The biaxial strain in the (001) plane is sought at which the volume per atom of GeO2 (P4_12_12) comes to 15.353 Å³ (tolerance 0.030 Å³). Method: PBE in GPAW 26.7.0. The available settings are -2.4, -1.6, -0.8 and 0 %, and no others.

The run at 0 % comes out at 15.716 Å³. Because stretching a crystal usually gives it more volume, a value that is too high calls for -0.8 %. Result: 15.533 Å³. Drawing a straight line through the last two results gives roughly -1.59 %. The closest setting, -1.6 %, yields 15.345 Å³. This matches 15.353 Å³ within the tolerance. The search ends after three runs.

The runs are listed below in the order in which they were made.

\begin{tabular}{lr}
\hline
strain (\%) & volume per atom (Å³) \\
\hline
0 & 15.716 \\
-0.8 & 15.533 \\
-1.6 & 15.345 \\
\hline
\end{tabular}